**Finding the pressure that gives MgZnIN (R3m) a chosen lattice parameter c**

At which pressure does the lattice parameter c of MgZnIN (R3m) come to 18.329 Å, within 0.080 Å? This is answered with calculations using PBE in GPAW. At settings other than 0, 4, 8, 12 and 16 GPa, no runs could be done.

A first run at 0 GPa results in 19.588 Å. Up to this point the value was too high. It is known that pressure usually shortens the lattice parameters, so the search moved to 4 GPa and obtained 19.013 Å.

A linear estimate based on the last two runs points to about 8.8 GPa. We therefore run at 8 GPa, the closest available setting, and obtain 18.616 Å. The last two runs give a linear estimate of about 10.9 GPa. The nearest setting to this is 12 GPa, where the result is 18.309 Å. This is within the tolerance, so the search ended after four runs.